Target: a mean nearest-neighbour distance of 2.46 Å for AlRu (CsCl type), within 0.01 Å. Setting varied: share of Ru replaced by Co. Method: PBE in the unnamed plane-wave code. Values are available at 0, 25, 50, 75 and 100 %. Other settings have no entries.

The first run, at 0 %, gives 2.60 Å. The first run used a setting at one end of the range. Its result was too high. Only settings on one side are left. The next run uses 25 % and gives 2.58 Å. The direction is right, but the step was too small. A run at 75 % gives 2.51 Å. This is closer, but not close enough. We go further, to 100 %. The result is 2.47 Å. The result is within the tolerance, so no further run is needed.